This search aimed to find the biaxial strain in the (110) plane that brings the strain normal to the plane of ZrHfPb2O6 (P4mm) to 1.026 %, within 0.100 %. All runs used SevenNet-l3i5+D3(BJ) in SevenNet 0.13.0. Only the settings -1.6, -0.8, +0.8 and +1.6 % were available for the runs.

We started at -0.8 %, which gave 0.521 %. Because a crystal that is stretched in a plane usually gets thinner across it and the last result was too low, the next setting followed directly: -1.6 %. Its run gave 1.040 %. The value was within the tolerance, so we stopped after two runs. Interpolated between the runs, exactly 1.026 % would be reached at about -1.578 %.